Sought here is the biaxial strain in the (100) plane that gives GeO2 (rutile) a band gap of 1.05 eV within 0.03 eV. The values come from PBE in FLEUR. Prior to these calculations, PBEsol was used to relax the structures. Runs are possible only at 0, +1.5, +3 and +4.5 %.

At +3 %, the first run gives 1.22 eV. With the value above target and no direction yet known, a run at +4.5 % follows and yields 1.03 eV. The target of 1.05 eV is met within the tolerance, and the search is complete after two runs.